The task was to determine at which pressure KNO3 (R3m) has a minimum direct gap of 2.935 eV to within 0.008 eV. I answered it with PBEsol runs in VASP. The available settings are limited to 0, 4, 8 and 16 GPa, and I have no runs at any other value.

I started at 0 GPa and obtained 2.966 eV. I started at the end of the available range and got a value that was too high. That leaves only the settings on one side, and I continued with 4 GPa, which gave 2.930 eV. The result lies within the tolerance of the target, so no further runs are needed.